Problem: at which biaxial strain in the (001) plane does the minimum direct gap of NaIO4 (I4_1/a) reach 4.534 eV, within 0.006 eV? Calculations with GLLB-SC in GPAW answer this. The structures used here are those relaxed with PBE. Admissible settings: -3, -1.5, 0, +1.5 and +3 %. No intermediate values can be computed.

At 0 %, the first run yields 4.589 eV.

The value is too high, and the direction is not yet known. A second run at +1.5 % gives 4.619 eV.

Fitting a straight line to the last two runs gives roughly -2.8 %. The closest setting is -3 %, where the value is 4.533 eV.

The deviation from the target 4.534 eV is within the tolerance. The search ends here.